**The effective electron mass of crystals that contain bromine: a screening study**

Which of 12 crystals that contain bromine has an effective electron mass of 0.283 mₑ, within 0.020 mₑ? The effective electron mass is calculated with PBE in GPAW, one candidate at a time. The table lists the band gap of the candidates, as obtained in earlier calculations.

```
candidate,band gap (eV)
LiAgBrCl (P4/mmm),1.061
Na2CuBr2Cl (P3m1),1.375
CuHgSBr (Pmma),0.453
Rb2BaSrBr6 (P2_1/c),4.402
K6BrCl5 (P2/m),4.720
Sr2IBrCl2 (R3m),4.277
CsBa2Br5 (I4/mcm),4.340
Rb3PBr6 (Fm-3m),2.539
CsPbBrCl2 (P4/mmm),1.815
NaAgBrCl (R3m),2.206
CsRb2KI2Br2 (I-4m2),3.826
K2PtBr4 (P4/mmm),1.405
```

As a guide, earlier data on crystals that contain bromine show that the effective electron mass is mostly larger for those whose band gap is larger.

The calculation for CsBa2Br5, chosen first, gives an effective electron mass of 0.816 mₑ. Too high. Moving to a smaller band gap, the next candidate is CuHgSBr (0.453 eV), with a result of 0.269 mₑ. This matches the target within the tolerance, so this crystal is the one sought.